This study searches for the biaxial strain in the (111) plane that brings the strain normal to the plane of BeO (zinc blende) to 0.26 %, to within 0.05 %, using PET-OMat-S calculations in UPET. Only the settings -1.6, -0.8, +0.8 and +1.6 % were available for the runs.

Starting from -1.6 %, the first result is 0.56 %.

At this point the result is too high. It is known that a crystal that is stretched in a plane usually gets thinner across it. This points the search toward -0.8 %, where the value is 0.28 %. Since this falls within the tolerance, the search is finished.